The goal was to find, among 12 crystals of space group Cm that contain boron, a crystal with a Young's modulus of 171.30 GPa, give or take 10.00 GPa. Candidates were calculated one by one with MACE-MPA-0 in MACE 0.3.16. Previous calculations supplied the starting point, namely the mean nearest-neighbour distance of each candidate, listed here.

| candidate | mean nearest-neighbour distance (Å) |
|---|---|
| FeCo3B4 | 1.98 |
| Ga3B3AsN5 | 1.65 |
| VMn3Al2B4 | 2.01 |
| Ta3V3B8 | 2.01 |
| AlGa4BSb6 | 2.56 |
| B5AsP2N2 | 1.75 |
| V3MnAl2B4 | 2.04 |
| AlIn2BSbAs3 | 2.39 |
| AlGa4BAs6 | 2.36 |
| AlGa4BP6 | 2.26 |
| Al2BSb2As | 2.31 |
| Ni5Pd3B4 | 2.07 |

Among crystals of space group Cm that contain boron, a larger mean nearest-neighbour distance had mostly gone together with a lower Young's modulus in earlier results. The search made use of this.

The search began with V3MnAl2B4, which gave 361.38 GPa. Too high, and the search moved to a larger mean nearest-neighbour distance, choosing AlGa4BAs6 (2.36 Å), which gave 85.95 GPa. A linear estimate from the last two results pointed to a mean nearest-neighbour distance of roughly 2.26 Å. The closest candidate left was AlGa4BP6 (2.26 Å), which gave 105.27 GPa. With the result too low, the next pick was Ni5Pd3B4, whose mean nearest-neighbour distance was smaller at 2.07 Å. It gave 166.41 GPa. This was the crystal in question, since its value lay within the tolerance of the target.